The biaxial strain in the (001) plane is varied until the in-plane stress of TiRuPb2O6 (Pmm2), calculated with MACE-MPA-0 in MACE 0.3.16, lies within 0.3 GPa of 1.4 GPa. Calculations are available only at -1.6, -0.8, +0.8 and +1.6 %.

The first run, at −1.6 %, gives −3.3 GPa.

So far the result is too low, and more stretching needs more tensile stress. The search therefore continues with +0.8 %, giving 1.4 GPa. The search therefore ends, since the result is within the tolerance.